We look among 8 crystals of space group Cmmm for a Fermi velocity of 3.47 ×10⁵ m/s within 0.05 ×10⁵ m/s, calculating one candidate after another with PBE in FLEUR MaX-R8.1. The geometries come from an earlier relaxation with PBEsol.

Known mean atomic mass of each candidate:

```
candidate  mean atomic mass (u)
MnW                         119
AgRh                        105
Fe2CoPt                      91
FeAg                         82
ZrTa                        136
Fe2CoNi                      57
Fe2CoPd                      69
CoCu3                        62
```

For crystals of space group Cmmm, earlier results link a higher mean atomic mass mostly to a higher Fermi velocity. The next candidate is picked accordingly.

ZrTa comes first and yields 4.18 ×10⁵ m/s. The result is too high. Fe2CoPt, with the lower mean atomic mass of 91 u, follows and gives 3.05 ×10⁵ m/s. A straight line through the last two results puts the target at a mean atomic mass of about 108 u. Nearest among those left is AgRh (105 u), which gives 3.47 ×10⁵ m/s. So this crystal is the one sought.